# Finding the biaxial strain in the (100) plane at which Si2GeO6 (C222) has the density we want

The goal is a density of 2.841 g/cm³ for Si2GeO6 (C222), within 0.005 g/cm³. We look for the biaxial strain in the (100) plane that gives it. The runs use rigid-ion Morse in LAMMPS 22 Jul 2025. The catch is that runs exist for -2, -1, 0, +1 and +2 % and for nothing in between.

Start with 0 %. The value comes out at 2.786 g/cm³.

Right now we are too low. From physics, stretching a crystal usually lowers its density. So the next run should use −2 %. That run gives 2.840 g/cm³. This is close enough to 2.841 g/cm³. We are done, after two runs.